**Determination of the strain along [010] under uniaxial stress that yields a prescribed volume per atom in LiNbO3 (C2/m)**

At which strain along [010] under uniaxial stress does the volume per atom of LiNbO3 (C2/m) come to 11.247 Å³, within 0.010 Å³? This is determined below with LDA in SIESTA. The settings considered here are restricted to -1.6, -0.8, 0, +0.8 and +1.6 %.

At 0 %, a value of 11.361 Å³ is obtained.

It is known that stretching a crystal usually gives it more volume. With the current value too high, the calculation was therefore repeated at -1.6 %, which yielded 11.246 Å³. The result is therefore sufficiently close to the target of 11.247 Å³, and no further runs were needed.